For W3MoS8 (Imm2), we searched for the biaxial strain in the (001) plane that brings the band gap to 1.376 eV, allowing a deviation of 0.009 eV, using GFN1-xTB as implemented in tblite. Runs are available at -1.6, -0.8, 0, +0.8 and +1.6 % and at no other settings.

The first run, at 0 %, gives 1.421 eV. The result is above the target, but from one run the direction to take is unclear. A run at +0.8 % gives 1.370 eV. The value 1.370 eV at +0.8 % is close enough to 1.376 eV, which completes the search in two runs.